### Finding a set ionisation energy among films with (101) faces

Which of 12 films with (101) faces has an ionisation energy of 8.7 eV, within 0.2 eV? Runs with r2SCAN in VASP test one candidate at a time.

Table: band gap for each candidate, from earlier calculations.

| candidate | crystal structure | film | band gap (eV) |
|---|---|---|---|
| BaRu2As2(101) | I4/mmm | 3.9 Å | 0.179 |
| MgF2(101) | rutile | 7.7 Å | 6.992 |
| ZnGa2S4(101) | I-42m | 4.7 Å | 2.616 |
| BiVO4(101) | I4_1/a | 14.0 Å | 2.694 |
| Bi2TeO2(101) | I4/mmm | 7.6 Å | 1.156 |
| ZnIn2Se4(101) | I-42m | 15.3 Å | 1.317 |
| ZrSO(101) | P4/nmm | 9.3 Å | 1.672 |
| TlSe(101) | I4/mcm | 8.1 Å | 1.153 |
| RbInTe2(101) | I4/mcm | 11.3 Å | 1.694 |
| SiO2(101) | P4_12_12 | 4.1 Å | 6.409 |
| CaWO4(101) | I4_1/a | 4.7 Å | 5.443 |
| ZrO2(101) | P4_2/nmc | 8.8 Å | 4.181 |

Among films with (101) faces, a larger band gap mostly goes with a higher ionisation energy, according to earlier results. We use this to choose the next candidate.

The search starts with Bi2TeO2(101). Result: 4.3 eV. The result is too low. Next is a crystal with a larger band gap: SiO2(101), with 6.409 eV. It gives 8.7 eV. This is the crystal we were looking for. No further candidate is needed.